The question considered here is which of 10 crystals of space group Pm-3m reaches a density of 10.6 g/cm³ to within 0.3 g/cm³. Calculations in VASP with PBE address it, candidate by candidate.

The mean atomic mass of each candidate is already known and is listed in the following table.

```json
[
  {"candidate": "Pt3WTe", "mean atomic mass (u)": 179.3},
  {"candidate": "Cu3Au4", "mean atomic mass (u)": 139.8},
  {"candidate": "Mg3CdS4", "mean atomic mass (u)": 39.2},
  {"candidate": "Cd4Se3", "mean atomic mass (u)": 98.1},
  {"candidate": "Ga4As3N", "mean atomic mass (u)": 64.7},
  {"candidate": "KCu3C", "mean atomic mass (u)": 48.3},
  {"candidate": "TaRh3Si", "mean atomic mass (u)": 103.6},
  {"candidate": "Sn3PbS4", "mean atomic mass (u)": 86.4},
  {"candidate": "Zr3RhMo", "mean atomic mass (u)": 94.5},
  {"candidate": "YAl3N4", "mean atomic mass (u)": 28.2}
]
```

Among crystals of space group Pm-3m, a higher mean atomic mass has generally been found to accompany a higher density in earlier results. The selection of candidates is guided accordingly.

The search begins with YAl3N4, for which the calculation gives 4.5 g/cm³. Since the result falls short of the target, the next candidate is chosen with a higher mean atomic mass. This is TaRh3Si, with a mean atomic mass of 103.6 u, and its calculation yields 10.4 g/cm³. The deviation from the target lies within the tolerance. This crystal is accordingly the one sought, found after two runs.